Find the share of Sb replaced by As at which AlGaIn2Sb4 (R3m) has a lattice parameter b of 4.476 Å, within 0.020 Å. The runs use PET-OMAD-S in UPET. The available settings are limited to 0, 25, 62.5, 75 and 100 %.

At 75 %, the first run gives 4.238 Å. The value is below the target, but one point gives no direction. A second run at 62.5 % gives 4.270 Å. Not far enough yet. The next run, further along at 25 %, gives 4.384 Å. The last step went the right way but not far enough, so the next run is at 0 %, further on. It gives 4.469 Å. Close enough to 4.476 Å, within the tolerance. Done.